Sought is the one among 13 crystals of two elements whose volume per atom equals 25.71 Å³ within 0.80 Å³. Each candidate is calculated in turn with vdW-DF-cx using VASP.

Known values of mean atomic mass for all candidates:

```
candidate           mean atomic mass (u)
CaF2 (P4/mmm)                       26.0
SnS2 (CdI2 type)                    60.9
TaSe2 (CdI2 type)                  113.0
NiO (rock salt)                     37.3
Zr3Ge (Fm-3m)                       86.6
KCl (rock salt)                     37.3
HfS2 (CdI2 type)                    80.9
PbS (rock salt)                    119.6
CoO (WC type)                       37.5
HgSe (zinc blende)                 139.8
GaF (zinc blende)                   44.4
ScAl (CsCl type)                    36.0
BaO2 (I4/mmm)                       56.4
```

For crystals of two elements, earlier results point to a trend: a higher mean atomic mass mostly comes with a larger volume per atom. The choice of candidates follows it. For ScAl, the first candidate, the result is 18.88 Å³. Too low. Moving to a higher mean atomic mass, the next choice is HfS2 (80.9 u), which yields 21.73 Å³. Since the result is too low, the next candidate has a higher mean atomic mass. TaSe2, with 113.0 u, gives 21.28 Å³. Contrary to the rule of thumb, the result for TaSe2 is further from the target. The mean atomic mass alone does not settle the matter, and the search proceeds. The next candidate, HgSe, has a higher mean atomic mass (139.8 u), as the last result was too low. It gives 29.44 Å³. From a linear estimate through the last two results, the target lies near a mean atomic mass of 127.5 u. The closest remaining candidate is PbS, at 119.6 u, which gives 25.90 Å³. With this crystal found, the search is complete after five runs.